Finding the biaxial strain in the (11-20) plane that gives ZrB2 (P6/mmm) a target maximum zone-centre phonon frequency without LO shift

The target is a maximum zone-centre phonon frequency without LO shift of 854.23 cm⁻¹ for ZrB2 (P6/mmm), with a tolerance of 3.00 cm⁻¹. We vary the biaxial strain in the (11-20) plane and compute each setting with PBEsol in the unnamed code. The setup permits runs at -2.4, -1.6, -0.8 and 0 %. No intermediate or further settings enter the calculation.

Starting at 0 %, we find 786.45 cm⁻¹. The value from the first run is too low. That run used an extreme setting, so the search moves to the one side left open and tries -1.6 %. The result is 830.81 cm⁻¹.

A straight line through the two latest runs points to about -2.44 %. The closest available setting, -2.4 %, returns 853.26 cm⁻¹. This is close enough to the target of 854.23 cm⁻¹, and the protocol ends after three runs.